For Si (diamond), the electron affinity depends on thickness of a hydrogen-capped film with (110) faces. The aim is a value of 3.777 eV, within 0.020 eV. The calculations are done with PBE in VASP. The settings at which a calculation may be performed are restricted to 5.8, 9.7, 13.6 and 17.4 Å.

The first run is at 5.8 Å. It gives 3.379 eV. An end setting was tried first, and the value was too low. The remaining settings all lie on one side of it. Next comes 9.7 Å, which gives 3.647 eV. The direction was right. The step was too short. So 13.6 Å is next, and it gives 3.741 eV. Progress, but not enough. The next run goes further, to 17.4 Å. The result is 3.787 eV. The run at 17.4 Å gives 3.787 eV. This meets the target of 3.777 eV. The search took four runs.